We look for a mean nearest-neighbour distance of 2.584 Å, within 0.030 Å, among 12 crystals that contain aluminium. One crystal is calculated at a time. The method is MACE-MPA-0, and the program is MACE.

The table below gives the known mean atomic mass of every candidate.

```
candidate           mean atomic mass (u)
Al4AsP3 (Cm)                       34.47
Al3InAsP3 (Pmm2)                   45.45
ScAl4Ga3N8 (Cm)                    29.63
AlB2P3 (P3m1)                      23.59
AlCo2Ag (P4/mmm)                   63.18
AlInCu2O4 (P3m1)                   41.61
Al3InSb4 (Pmm2)                    85.35
Li4AlAgPd2 (R-3m)                  46.93
Sc2AlInN4 (I4/mmm)                 35.97
Nd2TiAlO6 (P4/mmm)                 45.93
AlCuIr (Imma)                      94.25
ScAl2GaP4 (P4/mmm)                 36.57
```

The choice of candidate relies on earlier results for crystals that contain aluminium. In those results, the mean nearest-neighbour distance is mostly larger where the mean atomic mass is higher. First, Sc2AlInN4 is calculated. It gives 2.159 Å. The last result is too low. A higher mean atomic mass should help, so Al3InSb4 (85.35 u) is calculated. It gives 2.703 Å. This lies above the target. Next is AlCo2Ag, whose mean atomic mass is lower, at 63.18 u. Its result is 2.642 Å. By a straight line through the last two results, the target lies near a mean atomic mass of 42.10 u. The next candidate is AlInCu2O4, with 41.61 u. It gives 1.983 Å. The result is below the target. The next candidate should have a higher mean atomic mass. That is Li4AlAgPd2, at 46.93 u, which gives 2.588 Å. The result is within the tolerance of the target. This crystal is the answer, found after five runs.